### Maximum zone-centre phonon frequency without LO shift of crystals that contain gallium: screening for a target value

A crystal with a maximum zone-centre phonon frequency without LO shift of 380 cm⁻¹ (tolerance 10 cm⁻¹) is sought among 14 crystals that contain gallium. Each candidate is calculated in turn, using PBE in GPAW.

From earlier calculations, the mean nearest-neighbour distance is available for every candidate. These values are tabulated below.

```
candidate	structure	mean nearest-neighbour distance (Å)
GaAs	zinc blende	2.4976
Ga2AsP	P3m1	2.4293
CsRbGa2S4	C2	2.6519
SrGaSnH	P3m1	2.2195
Sc3GaSi	Pm-3m	2.6891
YGaP2	P3m1	2.4905
AlGaBiP	Pmm2	2.5249
Ga3SbS4	I4/mmm	2.7100
AlGaIn2Sb4	P-4m2	2.7463
Ga2In2Te3Se	Fmm2	2.7701
Al2GaSb3	P3m1	2.6889
GaBi	zinc blende	2.7893
GaIn3Sb2As2	P-4m2	2.6934
Li2GaAu	F-43m	2.7082
```

Earlier results for crystals that contain gallium show that those with a larger mean nearest-neighbour distance mostly have a lower maximum zone-centre phonon frequency without LO shift. This trend, which holds for crystals that contain gallium, was used to guide the choice.

The first candidate is SrGaSnH. Its maximum zone-centre phonon frequency without LO shift comes out as 1154 cm⁻¹.

To bring the value down, Ga3SbS4 is calculated (mean nearest-neighbour distance 2.7100 Å, larger): 189 cm⁻¹.

A straight line through the last two results puts the target at a mean nearest-neighbour distance of about 2.6129 Å. Of those left, CsRbGa2S4 comes nearest (2.6519 Å) and gives 384 cm⁻¹.

With this result the search ends, since this crystal is the one being looked for.